For AlGa5As3P3 (Pm), where does the mean nearest-neighbour distance hit 2.12 Å, to within 0.01 Å, as we vary the share of P replaced by N? We find out with PET-MAD-S 1.6 in UPET 0.3.1. Now, runs can be done at 0, 33.3, 66.7 and 100 %, but not at any other setting.

First we try 0 %. That gives 2.40 Å.
The first run lay at the limit of the available settings, and its value is too high. Of the settings left, 66.7 % is taken next. The result is 2.17 Å.
That moved the right way but not far enough, so we go further, to 100 %, and get 2.12 Å.
This lands close enough to 2.12 Å, so we are done after three runs.

If you want the whole sequence at a glance, every run so far is in the table below, in the order it was made.

```
share replaced (%)  mean nearest-neighbour distance (Å)
0                                                  2.40
66.7                                               2.17
100                                                2.12
```